For LiNiO2 (P4/mmm), the task is to tune the biaxial strain in the (110) plane until the mean nearest-neighbour distance is 1.950 Å to within 0.002 Å. The calculations were done with PBE in SIESTA 5.4.2. Runs are limited to -0.75, 0, +0.75 and +1.5 %, and no other settings are available.

I started at 0 % and got 1.922 Å. The current value is too low, and stretching a crystal usually moves its atoms apart. That makes +1.5 % the sensible next step. It gave 1.951 Å. That's within the tolerance, so the search is done. Interpolated between the runs, the setting for exactly 1.950 Å is about +1.448 %.